For AlGa2N3 (Imm2) I look for the thickness of a film with (010) faces at which the band gap comes to 3.44 eV, within 0.02 eV, using HSE06@PBE calculations in GPAW. Before these calculations, the structures had been relaxed with another method, namely PBEsol. The runs I have available cover 4.7, 9.5, 14.2 and 18.9 Å and nothing in between.

Starting at 18.9 Å, I find 3.48 eV. My first run used a setting at one end of the range, and the value came out too high. That leaves settings on one side only, so I try 14.2 Å next, which gives 3.43 eV. That meets the target 3.44 eV within the tolerance, and I stop.